We run the unnamed code with rVV10 on SiPbP2 (R3m) and change the pressure until the density lands on 4.87 g/cm³, within 0.05 g/cm³. Here the calculations cover 0, 2, 4 and 8 GPa and no other settings.

Running first at 0 GPa, we get 4.62 g/cm³. Right now we are too low. Here the physics helps: pressure raises the density. That points us to 4 GPa, which gives 5.12 g/cm³. A straight line through our last two results says about 2.0 GPa. We pick 2 GPa, the setting nearest to it, and get 4.88 g/cm³. The run at 2 GPa gives 4.88 g/cm³, and that meets the target.